I tried to identify which of 9 crystals of space group Fm-3m has a formation energy matching -2.4716 eV/atom within 0.0300 eV/atom. For this I ran r2SCAN calculations in VASP, one candidate at a time. For each candidate, the mean nearest-neighbour distance is known from earlier calculations, as shown in the following table.

```
candidate  mean nearest-neighbour distance (Å)
La2ScAlO6                               2.0680
La2ScBiO6                               2.2412
Ba2ScNbS6                               2.6510
Li2NbBiO6                               2.1437
HfTiSn2O6                               2.1412
K2TeBrF6                                2.3920
TaCo6W                                  2.5313
Sr2FeWO6                                2.1183
K2TiCl6                                 2.5942
```

For crystals of space group Fm-3m, earlier results suggest that the formation energy is mostly higher when the mean nearest-neighbour distance is larger. I used this rule to pick candidates. I started with La2ScAlO6, which gave -3.7119 eV/atom. To bring the result up, I went to K2TeBrF6, which has a larger mean nearest-neighbour distance (2.3920 Å). Its result was -2.1258 eV/atom. Because the result was too high, I looked for a smaller mean nearest-neighbour distance and chose La2ScBiO6 at 2.2412 Å. I got -2.7050 eV/atom. In the end, the search gave no crystal in the range I needed. My results and the search rule placed the wanted mean nearest-neighbour distance between 2.2412 Å and 2.3920 Å, and none of the candidates still open to me has a value there. The nearest result I obtained belongs to La2ScBiO6, with -2.7050 eV/atom.